# Screening crystals that contain platinum by density of states near the Fermi level

The task is to find, among 8 crystals that contain platinum, one with a density of states near the Fermi level of 0.586 states/eV per atom within 0.060 states/eV per atom. Candidates are calculated one after another using revPBE in Quantum ESPRESSO 7.5. Each crystal structure was first relaxed with PBEsol, and the calculations were then performed on the relaxed structures.

The following table gives the known mean atomic mass for each candidate.

| candidate | mean atomic mass (u) |
|---|---|
| NiPtGe2 (Pmn2_1) | 100 |
| CoNiPt2Si4 (Pm) | 78 |
| CoCu2Pt (Pmmm) | 95 |
| PdPt3 (Cmmm) | 173 |
| Co2Pt2Si3Ge (Pm) | 83 |
| Ni3PtSiGe (P3m1) | 79 |
| Pt3Rh (Cmmm) | 172 |
| Al2NiCuPt (P3m1) | 74 |

In earlier results for crystals that contain platinum, crystals with a higher mean atomic mass have usually had a higher density of states near the Fermi level. The search makes use of this trend.

The search begins with Pt3Rh, for which the result is 1.820 states/eV per atom.

To bring the value down, we pick a crystal with a lower mean atomic mass: CoCu2Pt, at 95 u. This gives 1.061 states/eV per atom.

Too high. A lower mean atomic mass should help, so Al2NiCuPt is next, with a mean atomic mass of 74 u. It gives 0.442 states/eV per atom.

From a straight line through the two most recent results, we need a mean atomic mass of about 79 u. Ni3PtSiGe, with 79 u, is the closest of the remaining candidates and gives 0.550 states/eV per atom.

This crystal meets the requirement, so no further candidates need to be checked.